# Searching crystals that contain vanadium for a chosen density

The task is to find which of 10 crystals that contain vanadium has a density of 5.23 g/cm³, to within 0.20 g/cm³. Calculations with PBE in Quantum ESPRESSO give the density of one candidate at a time. Each candidate's mean atomic mass is known in advance, as the following table shows.

| candidate | structure | mean atomic mass (u) |
|---|---|---|
| NbVW2O8 | Cmm2 | 53 |
| VMoS5 | I4mm | 44 |
| Ti3VO8 | C2/m | 27 |
| VW2Si6 | C2/m | 65 |
| Sr2ScVO6 | I4/m | 37 |
| TaVO5 | I4mm | 45 |
| VCo2Sn | Heusler | 72 |
| VGaSb4O10 | Cm | 48 |
| TaVSiC | R3m | 68 |
| Ta2NbVN4 | P3m1 | 70 |

The search draws on a trend among crystals that contain vanadium: in earlier results, those with a higher mean atomic mass mostly show a higher density.

The first candidate is TaVSiC, and its density is 8.73 g/cm³.

To bring the result down, the next candidate is TaVO5, whose mean atomic mass of 45 u is lower. It gives 4.29 g/cm³.

The last two results, joined by a straight line, reach the target at a mean atomic mass of about 50 u. Next comes VGaSb4O10, the closest left at 48 u, which gives 5.13 g/cm³.

The search therefore ends with this crystal, after three runs.